**Screening crystals that contain gallium by effective electron mass**

Task: among 13 crystals that contain gallium, find one with an effective electron mass of 0.57 mₑ, within 0.02 mₑ. Each candidate is calculated separately with mBJ in VASP 6.6.1. Structures were not relaxed with the method used here but earlier, with PBEsol. Known from earlier calculations, the band gap of each candidate is given in the following table.

| candidate | structure | band gap (eV) |
|---|---|---|
| Ga3InN4 | P3m1 | 1.8 |
| Al5GaSb5As | Pm | 1.1 |
| Y2GaInO6 | P-3m1 | 3.0 |
| Al2Ga2Bi2Se9 | Pbam | 1.1 |
| ScGaN2 | R-3m | 2.4 |
| AlGaAg2O4 | C2/m | 1.7 |
| Sc2GaInO6 | P-6m2 | 4.3 |
| ScGa2InO6 | R3 | 4.8 |
| Al3GaSb4 | P3m1 | 1.1 |
| MgScGaO4 | R3m | 5.3 |
| ScGa2InO6 | P3m1 | 4.1 |
| AlGaIn2N4 | R3m | 1.3 |
| ScGa2InO6 | P-3m1 | 4.2 |

For crystals that contain gallium, the band gap and the effective electron mass mostly rise together in earlier results, with a larger band gap going with a larger effective electron mass. The choice below follows this.

Starting with AlGaAg2O4, the result is 0.38 mₑ. Since the result is too low, we pick a crystal with a larger band gap, namely ScGa2InO6 (P3m1) (4.1 eV), and get 0.36 mₑ. For ScGa2InO6 (P3m1), the value moved the wrong way. The band gap alone does not decide the outcome, so we keep going. Since the result is too low, we pick a crystal with a larger band gap, namely MgScGaO4 (5.3 eV), and get 0.56 mₑ. The search among the candidates therefore ends with this crystal, whose result lies within the tolerance.